The in-plane stress of TiS2 (CdI2 type) should come to -4.46 GPa, within 0.60 GPa. The question is which biaxial strain in the (0001) plane achieves this, and PBE+D3(BJ) calculations in GPAW 26.7.0 settle it. The calculations could be run only at -3, -1.5, +1.5 and +3 %.

We start at -1.5 %. The result is -2.67 GPa. A known effect guides the next step: more stretching needs more tensile stress. The value so far is too high. So the search moves to -3 %. That run gives -5.60 GPa. The search stops here with no setting that fits. Neighbouring settings -3 % and -1.5 % give results on either side of -4.46 GPa. Neither is within the tolerance. Setting -3 % comes closest, with -5.60 GPa. Linear interpolation puts the target at around -2.4 %.